At which pressure does the lattice parameter a of ZnIn2SnO6 (P-6m2) reach 3.421 Å, within 0.003 Å? Calculations with LDA in CP2K 2026.2 are used to answer this question. Calculations are available only at the following settings: 0, 5, 10 and 15 GPa.

The first run, at 5 GPa, gives 3.465 Å.
It is well established that pressure usually shortens the lattice parameters. As the current result was too high, the setting 15 GPa was the sensible next choice, and it returned 3.423 Å.
The result falls within the tolerance, which concludes the search.